The task is to find, among 8 crystals that contain sodium, one with a formation energy of −1.774 eV/atom, to within 0.100 eV/atom. Each candidate needs its own PBEsol calculation in VASP. Previous calculations supply the mean nearest-neighbour distance of all candidates, listed below.

| candidate | mean nearest-neighbour distance (Å) |
|---|---|
| NaSi (rock salt) | 2.8894 |
| NaNbAg2Te4 (I-42m) | 2.7041 |
| BaNa4S2Cl2 (P4/mmm) | 2.7732 |
| KNaNb2O6 (R3) | 2.0500 |
| CsNaF2 (R-3m) | 2.5729 |
| NaAgS (Cmcm) | 2.5402 |
| Na4AlAgSn2 (C2/m) | 2.9606 |
| KNaZrN2 (P-4m2) | 2.3323 |

Earlier results for crystals that contain sodium show that a larger mean nearest-neighbour distance mostly goes with a higher formation energy. We use this to choose the next candidate. First you compute NaNbAg2Te4 and get −0.183 eV/atom. To bring the value down, you take KNaZrN2, with a smaller mean nearest-neighbour distance (2.3323 Å), and obtain −0.476 eV/atom. The result lies above the target. You move to a smaller mean nearest-neighbour distance and pick KNaNb2O6 (2.0500 Å), which yields −2.617 eV/atom. None of the untried candidates has a mean nearest-neighbour distance between 2.0500 Å and 2.3323 Å, the range that the results and the search rule point to. The search therefore ends without a match after three runs. The closest value comes from KNaNb2O6: −2.617 eV/atom.